Question: at which biaxial strain in the (001) plane does the volume per atom of PtSb2 (Pa-3) reach 23.7 Å³, within 0.1 Å³? Calculations with PBE in VASP answer it. Runs are available only at 0, +1, +2 and +3 %.

At 0 %, the first run gives 23.4 Å³.

The value so far is too low. Since stretching a crystal usually gives it more volume, the next setting is +2 %. It gives 24.1 Å³.

A straight line through the last two runs reaches the target at about +0.9 %. The nearest setting available is +1 %. It gives 23.7 Å³.

That is close enough to 23.7 Å³. Search done after three runs.